This search looks for the share of Cl replaced by Br that brings the density of CdCl2 (R-3m) to 4.5 g/cm³ within 0.1 g/cm³, using UPET 0.3.1 with PET-MAD-S 1.6+D3(BJ). The settings available for a run are 0, 33.3, 50, 83.3 and 100 %, and nothing in between.

To begin, we calculate at 50 %. The result is 4.7 g/cm³. Too high so far. A second run at 33.3 % will show which direction to take, and it gives 4.5 g/cm³. The result falls within the tolerance, which completes the search.